The mean nearest-neighbour distance of ZrTiPd2Sn2 (P-4m2) should come to 2.6811 Å, give or take 0.0020 Å. We vary the pressure and compute the mean nearest-neighbour distance with PBE in VASP 6.6.1. The available settings are 0, 2, 4 and 6 GPa. No other settings can be run.

The first run, at 0 GPa, gives 2.7226 Å. The current value is too high, and pressure usually brings the atoms closer together. We therefore try 4 GPa and get 2.6939 Å. A straight line through the last two runs reaches the target near 5.8 GPa. The closest available setting is 6 GPa, which gives 2.6810 Å. The value is close enough. The search ends after three runs.

The table below lists all runs in the order they were made.

\begin{tabular}{lr}
\hline
pressure (GPa) & mean nearest-neighbour distance (Å) \\
\hline
0 & 2.7226 \\
4 & 2.6939 \\
6 & 2.6810 \\
\hline
\end{tabular}